For BaTiO3 (cubic perovskite), the biaxial strain in the (111) plane that gives a mean nearest-neighbour distance of 2.190 Å, within 0.002 Å, is sought with PBE calculations in GPAW. Available settings for runs: -1.2, 0, +1.2 and +2.4 %, and none in between.

Starting at 0 % gives 2.182 Å. It is known that stretching a crystal usually moves its atoms apart. With the current value too low, the next setting is +2.4 %, giving 2.202 Å. A linear estimate from the last two runs puts the target near +1.0 %. The closest setting, +1.2 %, yields 2.191 Å. That meets the target of 2.190 Å within tolerance. The search stops here, after three runs.

Run log, in the order the calculations were made:

```json
[
  {"strain (%)": 0, "mean nearest-neighbour distance (Å)": 2.182},
  {"strain (%)": 2.4, "mean nearest-neighbour distance (Å)": 2.202},
  {"strain (%)": 1.2, "mean nearest-neighbour distance (Å)": 2.191}
]
```